Picking a crystal by its mean nearest-neighbour distance from crystals of three elements

In this exercise I search 17 crystals of three elements for a mean nearest-neighbour distance of 2.7512 Å, within 0.0400 Å, calculating one candidate at a time with r2SCAN+D3(BJ) in VASP.

I list the known mean atomic mass for each candidate here.

| candidate | structure | mean atomic mass (u) |
|---|---|---|
| ZrHf3S8 | R-3m | 73.6 |
| Ga3In5Se8 | P3m1 | 88.4 |
| Sb2AsS2 | C2/m | 76.5 |
| AlB2N3 | Cmc2_1 | 15.1 |
| PtSnSe4 | P-3m1 | 104.9 |
| In2TeSe | P6_3mc | 109.1 |
| La2Be3P4 | P-6m2 | 47.6 |
| Ga2PN | P-6m2 | 46.1 |
| ZrSeS | P2_1/m | 67.4 |
| PtSn3S8 | P-3m1 | 67.3 |
| TiSeS | R3m | 53.0 |
| InBiS3 | R3m | 84.0 |
| In8Se7S | Pm | 94.0 |
| Ga2GeTe4 | R-3m | 103.2 |
| Ca4As2O | I4/mmm | 46.6 |
| H2SO4 | P2_12_12_1 | 14.0 |
| Mo2SeS3 | Imm2 | 61.2 |

For crystals of three elements, a higher mean atomic mass has mostly gone with a larger mean nearest-neighbour distance in earlier results, and this guides my choice. The first candidate is InBiS3, and its mean nearest-neighbour distance comes out as 2.6574 Å. Too low. The next candidate should have a higher mean atomic mass, so I pick Ga3In5Se8 (88.4 u), which gives 2.5775 Å. With Ga3In5Se8 I am further from the target than before, against the rule of thumb. Mean atomic mass is not all that matters here, and I keep searching. Since the value is too low, I move to Ga2GeTe4, whose mean atomic mass is higher at 103.2 u. The result is 2.7417 Å. That fits 2.7512 Å within the tolerance, and the search ends after three runs.